## Searching crystals of space group Pmm2 for a chosen minimum direct gap

Using r2SCAN in VASP, we will calculate the minimum direct gap of 11 crystals of space group Pmm2 one by one until we find one at 2.065 eV, allowing a deviation of 0.080 eV. The table below collects the formation energy for all candidates, known from earlier calculations.

```
candidate     formation energy (eV/atom)
AlGa3SbAs3                         −0.42
Al4AsP3                            −0.72
Ta3NbO10                           −3.03
TiWO5                              −2.63
MgHgTeSe                           −0.71
Cs2Pb2Br3Cl3                       −1.67
BaPbPI                             −0.83
ZrPbBi2O6                          −1.81
ZnCdSnO3                           −1.23
LiAlSn2O6                          −1.97
YTaPb2O6                           −2.56
```

Among crystals of space group Pmm2, those with a higher formation energy have mostly shown a smaller minimum direct gap in earlier results. That rule guides the choice here.

Starting with YTaPb2O6, the calculation yields 2.938 eV.

That is too high, so next is a crystal with a higher formation energy: Cs2Pb2Br3Cl3, at −1.67 eV/atom. It gives 2.241 eV.

From the last two results, a linear estimate points to a formation energy of roughly −1.45 eV/atom. We try ZnCdSnO3, whose formation energy of −1.23 eV/atom is nearest, and obtain 1.040 eV.

So far the search has not found a match. From the results and the rule that guided the search, the crystal we want should have a formation energy between −1.67 eV/atom and −1.23 eV/atom, yet none of the remaining candidates falls in that range. The closest result came from Cs2Pb2Br3Cl3, with 2.241 eV.